## The ionisation energy across films that contain oxygen and how to locate a target value

The task is to find, among 11 films that contain oxygen, one whose ionisation energy is 8.568 eV to within 0.200 eV. Each candidate is calculated in turn with HISS+SOC in the unnamed code. The structures used here had already been relaxed with another method, HSE06.

The following table gives the band gap for each candidate, as obtained in earlier calculations.

```
candidate      crystal structure    film  band gap (eV)
Ba3Lu2O6(101)             I4/mmm   4.2 Å           4.14
BiVO4(100)              I4_1/amd   7.3 Å           4.65
InBiO3(11-20)                R3c  11.7 Å           3.98
NbGaO4(001)                 P2/c   9.9 Å           5.03
ScZrTaO6(100)             P4_2nm   4.8 Å           6.32
Ca2PtO4(100)                Pbam   5.7 Å           1.96
CaSnO3(10-11)                R-3  18.2 Å           4.67
Bi2SeO6(110)                Ccce   8.0 Å           4.22
TaGaO4(010)                 P2/c  16.7 Å           5.84
HfO2(101)               P4_2/nmc   5.8 Å           6.65
CdSnO3(11-20)                R3c   8.3 Å           3.08
```

For films that contain oxygen, earlier results give a useful rule: the band gap and the ionisation energy mostly rise together, so a larger band gap points to a higher ionisation energy. We let this guide the search.

The search starts at CdSnO3(11-20), and the ionisation energy we obtain is 8.073 eV. Too low. We therefore choose InBiO3(11-20), with a larger band gap of 3.98 eV, and obtain 7.251 eV. The result for InBiO3(11-20) moved away from the target, against the rule of thumb. So band gap is not all that counts, and we carry on with the search. To bring the result up, we pick a crystal with a larger band gap, namely NbGaO4(001) at 5.03 eV. The calculation gives 8.681 eV. That is within the tolerance, so this crystal is the one we wanted.